## Finding a chosen electron affinity in one of the films that contain bromine

The task is to find a crystal with an electron affinity of 4.9 eV, within 0.1 eV, among 9 films that contain bromine. Calculations run one by one with PBEsol in VASP. The band gap of each candidate is known from earlier calculations. The table below lists them.

<table>
<tr><th>candidate</th><th>crystal structure</th><th>film</th><th>band gap (eV)</th></tr>
<tr><td>LiAlBr4(100)</td><td>Cmmm</td><td>12.6 Å</td><td>0.6</td></tr>
<tr><td>GaAgBrN(11-20)</td><td>R3m</td><td>6.7 Å</td><td>0.9</td></tr>
<tr><td>Ag2IBr(11-20)</td><td>R3m</td><td>8.9 Å</td><td>1.7</td></tr>
<tr><td>Si4Br(0001)</td><td>–</td><td>13 Å, H-capped, Br at the surface</td><td>0.5</td></tr>
<tr><td>MnSbS2Br(010)</td><td>C2/m</td><td>3.8 Å</td><td>1.1</td></tr>
<tr><td>Cs2TiBr2Cl4(110)</td><td>Imm2</td><td>18.0 Å</td><td>1.7</td></tr>
<tr><td>LiAg2BrCl2(11-20)</td><td>P3m1</td><td>7.7 Å</td><td>2.1</td></tr>
<tr><td>Na5Br2Cl3(001)</td><td>C2/m</td><td>12.8 Å</td><td>4.5</td></tr>
<tr><td>Rb2IBr(110)</td><td>P4/mmm</td><td>17.7 Å</td><td>4.0</td></tr>
</table>

Among films that contain bromine, a larger band gap mostly goes with a smaller electron affinity. This is known from earlier results. The search uses it to pick candidates.

Ag2IBr(11-20) is calculated first. It gives 4.2 eV. Too low. So the next pick has a smaller band gap. GaAgBrN(11-20), with 0.9 eV, gives 4.9 eV. This crystal fits. The search is complete after two runs.